Let us ask at what biaxial strain in the (010) plane the volume per atom of WGeO4 (Pnna) equals 13.05 Å³, allowing a tolerance of 0.02 Å³. The answer comes from calculations with r2SCAN, made in VASP. We are restricted to the settings -1, -0.5, 0, +0.5 and +1 %, since these are the only ones for which calculations can be run.

The search starts at 0 %, where the calculation gives 13.17 Å³. It helps here to recall that stretching a crystal usually gives it more volume. The value obtained so far is too high, so the next run uses -1 %, on the side this indicates, and yields 12.95 Å³.

The last two runs, joined by a straight line, point to roughly -0.55 %. At -0.5 %, the nearest available setting, the result is 13.05 Å³. The target of 13.05 Å³ is thus met within the tolerance, and the search ends.